At which pressure does the lattice parameter a of LaGa2BiO6 (P4/mmm) reach 3.84 Å, to within 0.01 Å? We answer this with PBE calculations in Quantum ESPRESSO. The set of possible settings is limited to 0, 2.5, 5 and 10 GPa.

The first run, at 0 GPa, gives 3.91 Å. Our value is too high. It is known that pressure usually shortens the lattice parameters. Following that, we try 2.5 GPa and obtain 3.89 Å. A straight line through the two latest results hits the target at about 8.8 GPa. The closest setting is 10 GPa, with a result of 3.84 Å. This meets the target of 3.84 Å within the tolerance, so no further runs are needed. In total the search took three runs.